One of 10 crystals that contain chromium is wanted whose maximum zone-centre phonon frequency without LO shift is 631 cm⁻¹ within 20 cm⁻¹. The maximum zone-centre phonon frequency without LO shift comes from PBEsol runs in VASP, one crystal per run.

Previous calculations provide the mean nearest-neighbour distance for each candidate, shown in the table.

```
candidate	structure	mean nearest-neighbour distance (Å)
Cr3Ga	Pm-3n	2.3339
CrNiSe2	P-3m1	2.4876
CrAuO2	R-3m	2.0033
NaCrO2	R-3m	2.0934
CaCrO4	I4_1/amd	1.7667
KCrO2	R-3m	2.1733
LiCrO2	R-3m	2.0230
Cr3InN	Pm-3m	2.0962
CrTe	NiAs type	2.7612
CrSb	NiAs type	2.6915
```

In earlier results for crystals that contain chromium, mean nearest-neighbour distances and maximum zone-centre phonon frequencies without LO shift mostly move in opposite directions: a larger mean nearest-neighbour distance, a lower maximum zone-centre phonon frequency without LO shift. The selection follows this trend.

We start with KCrO2 and obtain 537 cm⁻¹. The value falls short of the target, so the next candidate has a smaller mean nearest-neighbour distance. CrAuO2, at 2.0033 Å, gives 618 cm⁻¹. The crystal fits the target 631 cm⁻¹. The search is finished.